Search over share of Cl replaced by Br for a target density of TiCl2F2 (Cmmm)

Which share of Cl replaced by Br gives TiCl2F2 (Cmmm) a density of 2.6 g/cm³, to within 0.1 g/cm³? This is determined by calculations with PBE+D3(BJ) in the unnamed plane-wave code. Runs are possible at 0, 33.3, 66.7, 83.3 and 100 % only.

The first run, at 100 %, gives 3.3 g/cm³. Because the first run sat at the edge of the range and its value was too high, the search can only move in one direction. 66.7 % is next and yields 3.0 g/cm³. A straight line through the last two runs reaches the target at about 22 %. The nearest available setting is 33.3 %, which gives 2.6 g/cm³. This is within the tolerance, and the search ends after three runs.